Goal of this workflow: among 15 films with (11-20) faces, find one whose ionisation energy is within 0.1 eV of 7.5 eV. The candidates are calculated one at a time in GPAW at the HSE06@PBE level. We started from structures that had been relaxed with r2SCAN. From earlier calculations, the band gap of every candidate is already known:

```
candidate        crystal structure              film  band gap (eV)
KBrO3(11-20)                   R3m            11.9 Å          5.478
CdHClO(11-20)               P6_3mc             9.1 Å          4.404
KBiS2(11-20)                  R-3m             6.2 Å          1.367
HgPbS2(11-20)                  R3m             6.1 Å          2.118
GaAlN2(11-20)                 P3m1             6.3 Å          3.505
ZnPbS2(11-20)                  R3m             5.8 Å          2.505
AlSb(11-20)               wurtzite             6.5 Å          1.184
GaP(11-20)                wurtzite             5.7 Å          1.814
AlInSbP(11-20)                P3m1             6.4 Å          1.399
Cs4CdAsP(11-20)                R3m             9.3 Å          0.867
Mg4Se3S(11-20)               P-6m2             8.9 Å          3.157
CsLuS2(11-20)                 R-3m             8.1 Å          3.437
Si3Ge(11-20)                   R3m  11.6 Å, H-capped          1.553
Ga3AlAs4(11-20)               P3m1             6.0 Å          1.537
MgZnSeS(11-20)                P3m1             4.0 Å          4.050
```

Earlier results for films with (11-20) faces show that those with a larger band gap mostly have a higher ionisation energy. This guides which candidate to try next. First up is GaP(11-20). The calculation gives an ionisation energy of 6.1 eV. Since we fell short, the next choice is CsLuS2(11-20), with a larger band gap of 3.437 eV. Its result is 4.9 eV. For CsLuS2(11-20), the value went the wrong way despite the rule of thumb. The band gap does not tell the whole story. Since we fell short, the next choice is KBrO3(11-20), with a larger band gap of 5.478 eV. Its result is 7.5 eV. Since the value is within the tolerance, this is the crystal the search was meant to find.